Setting the Fermi velocity of NiSi2 (fluorite) through the shear strain between [001] and [110]

The task is set for NiSi2 (fluorite). At which shear strain between [001] and [110] does its Fermi velocity come to 6.399 ×10⁵ m/s, within 0.020 ×10⁵ m/s? Calculations with PBEsol in VASP are used to answer this. The runs are limited to 0, +1.8, +3.6 and +5.4 %.

The search is started at 0 %. The result is 6.648 ×10⁵ m/s. Too high a value was returned by the first run. That run had been made at an extreme setting. For this reason the remaining candidates all lie on one side, and +3.6 % is taken next. The result is 6.395 ×10⁵ m/s. The target of 6.399 ×10⁵ m/s is therefore reached within the tolerance. The search stops here. If the runs are interpolated, 6.399 ×10⁵ m/s is reached at about +3.54 %.